# Finding the volume per atom that gives SnTe (rock salt) a chosen pressure

This search looks for the volume per atom that gives SnTe (rock salt) a pressure of 0.3 GPa ± 0.2 GPa. The runs are made with revPBE+D3(BJ) in VASP. Results can be obtained at 30.03, 30.655, 31.907 and 33.158 Å³ only.

The first run is at 31.907 Å³ and gives -1.6 GPa. So far the value is too low. It is known that a smaller volume means a higher pressure. This points to 30.03 Å³ as the next setting. The result is 1.2 GPa. The linear estimate from the last two runs is about 30.63 Å³. The next run uses the nearest available setting, 30.655 Å³, and gives 0.2 GPa. This is within the tolerance of the target. The search ends with three runs in total.